Among 12 crystals of space group Pmc2_1, the search looks for one with a Debye temperature of 213 K, within 10 K. Each candidate is calculated separately with SevenNet-l3i5 in SevenNet 0.13.0.

For each candidate, the mean nearest-neighbour distance is already known from earlier calculations:

\begin{tabular}{lr}
\hline
candidate & mean nearest-neighbour distance (Å) \\
\hline
GaAlSb2 & 2.685 \\
Ni2SiGe & 2.321 \\
LiInSnO4 & 2.027 \\
SrMgC2O6 & 1.498 \\
Ru2SiP & 2.353 \\
Pd4SiGe & 2.458 \\
WMoN2 & 2.180 \\
NbIr2MoSi2 & 2.472 \\
ZnCdO2 & 2.059 \\
PdRuSi2 & 2.427 \\
Na2SrCdSb2 & 3.103 \\
Pt4SiGe & 2.454 \\
\hline
\end{tabular}

Earlier results for crystals of space group Pmc2_1 show that those with a larger mean nearest-neighbour distance mostly have a lower Debye temperature. The search uses this to choose the next candidate. Calculation of NbIr2MoSi2 comes first and gives 318 K. The result is too high, so the next candidate has a larger mean nearest-neighbour distance: GaAlSb2, with 2.685 Å. It gives 207 K. That is within the tolerance, which ends the search with this crystal.